We vary the number of layers for BN (Fmm2). The goal is an ionisation energy of 6.04 eV, within 0.01 eV. The calculations use LDA in GPAW. Structure relaxation was done separately, with rev-vdW-DF2. The runs are limited to 1, 2, 3 and 4 layers.

At 4 layers, the first run gives 5.98 eV.

The first run sits at one end of the available settings. Its value is too low. Settings on one side remain to be tried. Next comes 2 layers, with a result of 6.04 eV. This result matches 6.04 eV within the tolerance. So the search is complete.